**On the choice of strain along [001] under uniaxial stress for a given minimum direct gap of Zr3HfO8 (P-4m2)**

At what strain along [001] under uniaxial stress does Zr3HfO8 (P-4m2) attain a minimum direct gap of 4.436 eV, to within 0.010 eV? Calculations with r2SCAN in VASP 6.6.1 are used to answer this. The calculations were performed on structures that had been relaxed with PBE beforehand. Within this study, a crystal can be evaluated at -3, -2, -1 and 0 % only.

At 0 %, the initial calculation yields 4.650 eV.
The first run lay at the limit of the available settings, and its value is too high. Of the settings left, −2 % is taken next. The result is 4.569 eV.
The last step moved in the right direction but not far enough. The next run is therefore made further on, at −3 %, and gives 4.441 eV.
This agrees with the target of 4.436 eV within the tolerance, and the search ends after three runs.